Target: an effective hole mass of 0.5 mₑ, within 0.1 mₑ, among 16 crystals of space group Cm that contain oxygen. Each candidate is calculated with PBE in GPAW, one after the other.

Earlier calculations give the band gap of each candidate, listed below.

| candidate | band gap (eV) |
|---|---|
| TaNb3N4O4 | 1.73 |
| Ti2SnPb3O9 | 2.19 |
| Cs2Na2Sb2O5 | 2.73 |
| HfSi2SnO8 | 2.81 |
| BaSrTi2O6 | 2.37 |
| HfSi2GeO8 | 3.05 |
| AlGaIn2O6 | 1.35 |
| Cd4B3SbO10 | 1.76 |
| MgZn4SnO6 | 0.60 |
| Zn6TeSO4 | 0.93 |
| MgSn5O6 | 1.17 |
| MgZn4O5 | 1.07 |
| TiSiN2O | 2.06 |
| MgZn2Cd3O6 | 0.37 |
| TaVO5 | 1.64 |
| MgZn6CdO8 | 0.78 |

Earlier results for crystals of space group Cm that contain oxygen show that those with a larger band gap mostly have a larger effective hole mass. The search uses this to choose the next candidate.

First calculated is MgSn5O6. Its effective hole mass comes out as 1.1 mₑ. To lower the result, the search moves to a smaller band gap, choosing MgZn6CdO8 (0.78 eV). Its result is 0.5 mₑ. With this value inside the tolerance, the crystal is the one sought, and the workflow finishes after two runs.